Goal: among 10 point defects in crystals that contain phosphorus, find one whose change in volume per atom is -2.8 % within 0.1 %. Calculations use r2SCAN+rVV10 in the unnamed plane-wave code, one crystal at a time. Earlier calculations give the distance to the site's neighbours of each candidate. They are listed below.

| candidate | crystal structure | defect | mean distance to neighbours (Å) |
|---|---|---|---|
| AlInP2 | P-4m2 | Pb-doped, cell of 32 atoms | 2.687 |
| NaSnP | P6_3mc | Bi-doped, cell of 24 atoms | 2.671 |
| In5As2P2N | R3m | 25% Se | 2.714 |
| RuP2 | Pnnm | Co-doped, cell of 24 atoms | 2.300 |
| Al3Ga4As5P2 | R3m | Si-doped, cell of 42 atoms | 2.375 |
| Cu3PSe4 | Pmn2_1 | Sn-doped, cell of 32 atoms | 2.538 |
| Al2PN | R3m | 6.25% O | 2.323 |
| Ga2InP3 | I-4m2 | Sn-doped, cell of 30 atoms | 2.529 |
| BP | R3m | O-doped, cell of 50 atoms | 1.562 |
| Ti2SbP | P6_3/mmc | 25% Cd | 2.983 |

In point defects in crystals that contain phosphorus, a larger change in volume per atom mostly goes with a larger distance to the site's neighbours, according to earlier results. This guides the search. We calculate Al2PN with 6.25% O first and get 1.1 %. This is too high, so we pick a crystal with a smaller distance to the site's neighbours: O-doped BP, at 1.562 Å. It gives -2.8 %. That matches -2.8 %. The search ends after two runs.